This section records a search for the biaxial strain in the (001) plane that brings the mean nearest-neighbour distance of TiSn3Se7S (Pm) to 2.626 Å, with a tolerance of 0.001 Å. All runs use rev-vdW-DF2 in VASP 6.6.1. Calculations are available only at the following settings: -2.4, -1.6, -0.8 and 0 %.

At 0 %, the first run yields 2.638 Å. As the result to date is too high, and because stretching a crystal usually moves its atoms apart, the search moves to −0.8 %. This gives 2.632 Å. A straight line through the last two runs reaches the target at about −1.60 %. The nearest available setting is −1.6 %, which gives 2.626 Å. This value is acceptable, being within the tolerance, and the search concludes with three runs in all.

For reference, the runs described above are tabulated here in the order in which they were performed.

```
strain (%),mean nearest-neighbour distance (Å)
0,2.638
-0.8,2.632
-1.6,2.626
```